### Crystals of space group R-3m that contain selenium with a given band gap

Which of 10 crystals of space group R-3m that contain selenium has a band gap of 1.806 eV, within 0.100 eV? The band gap is calculated for one candidate at a time with HSE06 in VASP. The crystal structures were relaxed beforehand with r2SCAN. Each candidate's mean atomic mass, known in advance, is given below.

| candidate | mean atomic mass (u) |
|---|---|
| LuTlSe2 | 134 |
| In2TeSe | 109 |
| YTlSe2 | 113 |
| Pb8Te4SeS3 | 146 |
| CsScSe2 | 84 |
| Sr2TeSe | 95 |
| GeBi2Te2Se2 | 129 |
| Rb2PbSeSO6 | 53 |
| LaTlSe2 | 125 |
| AlAgSe2 | 73 |

For crystals of space group R-3m that contain selenium, earlier results indicate that the band gap mostly falls as the mean atomic mass rises: a higher mean atomic mass usually means a smaller band gap. This informs the selection. Calculation begins with CsScSe2, whose band gap is 2.237 eV. Too high, so the search turns to a higher mean atomic mass, choosing Sr2TeSe (95 u), which gives 2.558 eV. With Sr2TeSe the result moved away from the target, so mean atomic mass is an imperfect guide. To lower the result, YTlSe2, with a higher mean atomic mass of 113 u, is calculated next: 1.825 eV. It is thus the crystal sought, found after three runs.